## In search of the right biaxial strain in the (001) plane: the band gap of SnSiO4 (Pmn2_1)

The aim here is to find the biaxial strain in the (001) plane at which SnSiO4 (Pmn2_1) attains a band gap of 1.56 eV, to within 0.03 eV. The answer comes from calculations with PBE+D3, run in CP2K 2026.2. The geometries were not optimised in these calculations but taken from an earlier relaxation with PBE. Within this study, a crystal can be computed at -2.4, -1.2, 0, +1.2 and +2.4 % only.

Starting at -1.2 % gives a value of 1.70 eV.
The result is too high. To learn which way the value moves, a second calculation is made at +1.2 %, which returns 1.43 eV.
Drawing a straight line through the last two points places the target near 0.0 %. The run is made at 0 %, the nearest possible setting, and returns 1.56 eV.
The result falls within the tolerance, which concludes the search.